Which of 14 aluminium-doped crystals that contain nitrogen has a maximum gap near the Fermi level of 1.02 eV, within 0.10 eV? We calculate the maximum gap near the Fermi level one candidate at a time with PBEsol in VASP 6.6.1.

Below is the change in volume per atom of each candidate, as found in earlier calculations.

```
candidate   crystal structure                      defect  change in volume (%)
GaInN2                  P-4m2  Al-doped, cell of 32 atoms                 -0.45
Si2N2O                 Cmc2_1  Al-doped, cell of 30 atoms                  2.17
Si7Ge5N16                  P1  Al-doped, cell of 28 atoms                  0.25
ScGaInN3                 P3m1  Al-doped, cell of 24 atoms                 -0.87
Si5GeN8                    Pm  Al-doped, cell of 28 atoms                  1.65
Sc5InN6                  P2/m  Al-doped, cell of 24 atoms                 -1.87
HfGe5N8                   I-4  Al-doped, cell of 28 atoms                  0.24
Si3Ge2SnN8                 Pm  Al-doped, cell of 28 atoms                  0.44
BC2N                     Pmm2  Al-doped, cell of 32 atoms                  4.81
SiGeSnN4           I2_12_12_1  Al-doped, cell of 28 atoms                 -2.05
Hf3N4                   Fd-3m  Al-doped, cell of 28 atoms                 -1.64
SiGe5N8                  R-3m  Al-doped, cell of 28 atoms                  0.21
Si3N4                  P6_3/m  Al-doped, cell of 28 atoms                  1.61
Ge2SnN4                P2_1/m  Al-doped, cell of 28 atoms                  0.36
```

Among aluminium-doped crystals that contain nitrogen, a larger change in volume per atom has mostly gone with a larger maximum gap near the Fermi level in earlier results. We use that to guide the choice. We start with Al-doped SiGe5N8, which gives a maximum gap near the Fermi level of 2.13 eV. The value lies above the target, and Al-doped ScGaInN3, whose change in volume per atom of -0.87 % is smaller, is tried next. The result is 1.61 eV. Being too high, this points towards a smaller change in volume per atom. The candidate Al-doped Hf3N4, with a change in volume per atom of -1.64 %, gives 0.95 eV. That matches the target of 1.02 eV, and the search ends after three runs.